Solution sheet: strain along [100] under uniaxial stress and the volume per atom of Ba2ZrTaO6 (P4/mmm)

At which strain along [100] under uniaxial stress does the volume per atom of Ba2ZrTaO6 (P4/mmm) reach 14.611 Å³, within 0.020 Å³? Calculations with PBE in Quantum ESPRESSO answer this. The available settings are -2, -1, 0, +1 and +2 %, and no others.

First run: 0 %. Result: 14.576 Å³. At this point the value is too low. The next setting follows from a known fact: stretching a crystal usually gives it more volume. So we take +1 %. This gives 14.658 Å³. Settings 0 % and +1 % are neighbours. The target 14.611 Å³ lies between their results. Neither result is close enough. 0 % comes closest, with 14.576 Å³. On a straight line between the two, the target is reached at about +0.4 %.